This section locates the strain along [1-100] under uniaxial stress at which the calculated band gap of Mg2ZnO3 (P-3m1) equals 4.936 eV, within 0.010 eV. All runs use HSE06@PBE in GPAW 26.7.0. These calculations start from structures relaxed with r2SCAN. No setting other than -0.8, 0, +0.8 and +1.6 % can be sampled.

At 0 %, the initial calculation yields 5.008 eV. Too high, but a single point leaves the direction open, so a second run follows at +0.8 %. It yields 4.958 eV. The change was in the right direction but too small. Moving further, to +1.6 %, yields 4.908 eV. The target of 4.936 eV is bracketed by the neighbouring settings +0.8 % and +1.6 %, and no setting lies in between. Of the two, +0.8 % comes closer with 4.958 eV, still outside the tolerance. Linear interpolation suggests about +1.15 %.